Finding the biaxial strain in its plane that gives TaMoTe4 (single layer) a chosen film height

We seek the biaxial strain in its plane at which TaMoTe4 (single layer) has a film height of 3.571 Å, to within 0.004 Å. The answer comes from PET-MAD-S 1.6 calculations run in UPET 0.3.1. Calculations are available only at 0, +1, +2 and +3 %.

A first run at 0 % gives 3.628 Å.

The first run used an extreme setting, and its value was too high. Only settings on one side therefore remain. The next run uses +1 %. It gives 3.599 Å.

The last two runs define a straight line that meets the target at roughly +2.0 %. The setting +2 % lies closest to this. It gives 3.571 Å.

The target of 3.571 Å is thus met within the tolerance. The search ends after three runs.